## Finding the biaxial strain in the (001) plane that gives MgO2 (Pa-3) the wanted density

We look for the biaxial strain in the (001) plane that gives MgO2 (Pa-3) a density of 3.41 g/cm³, within 0.01 g/cm³, using PBEsol calculations in the unnamed plane-wave code. Runs can only be set up at the following settings: -4.5, -3, -1.5 and 0 %.

At 0 %, the first run gives 3.30 g/cm³.
So far the result is too low, and it is known that stretching a crystal usually lowers its density. The search therefore continues with −1.5 % and obtains 3.37 g/cm³.
Next, a linear estimate from the last two runs gives about −2.4 %, so the run is made at −3 %. It gives 3.44 g/cm³.
In the end, neither −3 % nor −1.5 % gives a result within the tolerance, although 3.41 g/cm³ lies between their results and the two settings are neighbours. The closer one is −3 %, at 3.44 g/cm³. A straight line through both results hits the target near −2.4 %.